## Searching films with (11-20) faces for a wanted ionisation energy

Question: which of the 11 films with (11-20) faces reaches an ionisation energy of 5.08 eV, within 0.08 eV? It is answered by calculating one candidate at a time with PBEsol in Quantum ESPRESSO.

From earlier calculations, the candidates have the band gaps shown in the table.

```
candidate           crystal structure    film  band gap (eV)
CaAlAs(11-20)                    P3m1   9.9 Å          0.321
AlGa2As2P(11-20)                 P3m1   5.9 Å          0.238
MgCd4Te2Se3(11-20)                R3m   6.6 Å          1.604
AgBiPI(11-20)                     R3m   4.1 Å          0.714
CaMg2Bi2(11-20)                 P-3m1   7.1 Å          0.380
AlInO3(11-20)                     R3m   6.5 Å          1.711
AlGa2InSb4(11-20)                P3m1   8.8 Å          0.936
Mg2Zn3Se2S3(11-20)                R3m   7.9 Å          2.568
AlN(11-20)                   P6_3/mmc  13.2 Å          2.083
GaIn2As2P(11-20)                 P3m1   4.2 Å          1.597
MgGaInO4(11-20)                   R3m   6.7 Å          1.831
```

For films with (11-20) faces, earlier results suggest that a larger band gap mostly comes with a higher ionisation energy. The candidates are picked with this in mind. For AgBiPI(11-20), the first candidate, the calculation gives 4.56 eV. To bring the value up, GaIn2As2P(11-20) is taken next, since its band gap is larger (1.597 eV). The result is 5.25 eV. Too high. Next is AlGa2InSb4(11-20), chosen for its smaller band gap of 0.936 eV, and it gives 4.88 eV. Final answer: not found. The search aimed at 5.08 eV and was guided by a rule which, with the results in hand, puts the required band gap between 0.936 eV and 1.597 eV. Every untried candidate lies outside this range. Over the three runs, the closest result was 5.25 eV, for GaIn2As2P(11-20).